There are 12 crystals that contain magnesium to choose from. We want an effective electron mass of 0.66 mₑ, with a tolerance of 0.01 mₑ. Quantum ESPRESSO 7.5 computes one candidate at a time with PBEsol.

From earlier calculations we have the following band gaps.

| candidate | band gap (eV) |
|---|---|
| Mg3CdSeS3 (P3m1) | 2.042 |
| Mg3NCl3 (Pm-3m) | 2.436 |
| Mg3HgSeS3 (P3m1) | 1.176 |
| Mg3ZnCd2O6 (P1) | 1.268 |
| Mg2C (antifluorite) | 0.691 |
| MgZn3Se4 (R3m) | 1.368 |
| Mg3ZnO4 (Cm) | 2.131 |
| MgZnO2 (I-42d) | 1.962 |
| Ca2MgO3 (P-3m1) | 3.957 |
| Mg3ZnO4 (Pm-3m) | 2.246 |
| MgZn2GaInO6 (Pm) | 0.923 |
| Mg2ZnCdSe2S2 (Cmm2) | 1.808 |

Earlier results for crystals that contain magnesium show a pattern. Those with a larger band gap mostly have a larger effective electron mass. This guides the choice. Mg3ZnO4 (Pm-3m) is calculated first. Its effective electron mass is 0.28 mₑ. The value falls short of the target. We pick a larger band gap. Ca2MgO3 has 3.957 eV and yields 0.66 mₑ. This crystal meets the target of 0.66 mₑ. The search stops here.